Finding a target volume per atom among crystals of the WC type

Which of 11 crystals of the WC type has a volume per atom of 24.293 Å³, within 0.500 Å³? The volume per atom is calculated for one candidate at a time with PET-OMat-S in UPET 0.3.1.

For all candidates, the mean atomic mass is known in advance. It is listed here.

| candidate | mean atomic mass (u) |
|---|---|
| MoAs | 85.4 |
| WN | 98.9 |
| GdN | 85.6 |
| AlRh | 64.9 |
| TiC | 29.9 |
| BP | 20.9 |
| MoN | 55.0 |
| ZrTe | 109.4 |
| MgCd | 68.4 |
| TiCo | 53.4 |
| CrN | 33.0 |

The choice is guided by earlier results for crystals of the WC type. In these, a higher mean atomic mass mostly comes with a larger volume per atom.

The search starts with TiC. The result is 10.767 Å³.

This is too low. A crystal with a higher mean atomic mass is next: ZrTe, with 109.4 u. It gives 24.235 Å³.

This crystal is the match. The search took two runs.